## How the biaxial strain in its plane can be chosen to give NbWSe2S2 (single layer) a required density of states near the Fermi level

We wish to determine the biaxial strain in its plane that brings the density of states near the Fermi level of NbWSe2S2 (single layer) to 0.495 states/eV per atom, to within 0.004 states/eV per atom. The calculations are made in the unnamed code with PBE. Only the settings -0.75, 0, +0.75 and +1.5 % are available for the calculations.

Our starting point is 0 %, which gives 0.549 states/eV per atom. The value is above the target, but one run alone does not show which way to move. A second run at +1.5 % yields 0.496 states/eV per atom. With this result the target is met within the tolerance. In total the search required two runs.